# Finding the share of As replaced by Sb that gives Ga4As3P (P-43m) a target band gap

We search for the share of As replaced by Sb that sets the band gap of Ga4As3P (P-43m) to 0.67 eV within 0.05 eV. Each run uses LAK in VASP. Calculations are available only at 0, 33.3, 66.7 and 100 %.

We start at 100 %. This gives 0.34 eV. Starting from the end of the range gives a value that falls short of the target. All remaining settings lie on one side. The next choice is 66.7 %, giving 0.41 eV.

The change moved toward the target but fell short. The next run goes further, to 0 %. This yields 1.35 eV. A linear estimate from the last two runs points to about 48 %. We run the closest available setting, 33.3 %. This yields 0.66 eV. It matches 0.67 eV within the tolerance. The search ends after four runs.